To determine the pressure that gives K2CuAs (Cmcm) a volume per atom of 25.62 Å³ (within 0.20 Å³), I performed calculations with PBE in GPAW. The available data are limited to the settings 0, 1.5, 3 and 4.5 GPa.

The first run, at 0 GPa, gives 28.77 Å³.

It is known that pressure lowers the volume per atom. With the current value too high, this points me towards 3 GPa, where the result is 25.71 Å³. The result falls within the tolerance, and two runs were enough to reach it.